In this example we search 14 crystals of space group Pa-3 for a linear thermal expansion coefficient at 300 K of 6.8 ×10⁻⁶/K, allowing 0.4 ×10⁻⁶/K, and we calculate the linear thermal expansion coefficient at 300 K of one candidate at a time with PBEsol in VASP.

From earlier calculations we already know the bulk modulus of each candidate, as listed in the following table.

| candidate | bulk modulus (GPa) |
|---|---|
| SnO2 | 211.6 |
| CuSe2 | 79.3 |
| GeO2 | 256.8 |
| CoSe2 | 129.6 |
| RhS2 | 149.1 |
| RhSe2 | 135.3 |
| PdAs2 | 129.3 |
| OsSe2 | 181.8 |
| CuS2 | 93.7 |
| PtBi2 | 95.4 |
| RuS2 | 197.3 |
| FeTe2 | 115.3 |
| OsS2 | 221.4 |
| SiP2 | 120.1 |

Within crystals of space group Pa-3, earlier results show that a smaller linear thermal expansion coefficient at 300 K is mostly found together with a higher bulk modulus, and we let this guide the choice.

The first candidate is RuS2, and the calculation gives a linear thermal expansion coefficient at 300 K of 5.9 ×10⁻⁶/K. Since the value is too low, the search turns to a lower bulk modulus, choosing OsSe2 (181.8 GPa). It gives 6.2 ×10⁻⁶/K. If we draw a straight line through the last two results, the target falls at a bulk modulus of roughly 150.8 GPa. The closest remaining candidate is RhS2, at 149.1 GPa, which yields 3.7 ×10⁻⁶/K. The result for RhS2 moved away from the target, against the rule of thumb, so the bulk modulus is evidently not all that counts. We nevertheless continue the search. To raise the result, a candidate with a lower bulk modulus is selected: PtBi2 (95.4 GPa), giving 10.5 ×10⁻⁶/K. A straight line through the last two results puts the target at a bulk modulus of about 124.6 GPa. Of the crystals left, SiP2 comes nearest, with 120.1 GPa, and it gives 7.2 ×10⁻⁶/K. This crystal thus meets the target of 6.8 ×10⁻⁶/K within the tolerance, and the search is complete after five runs.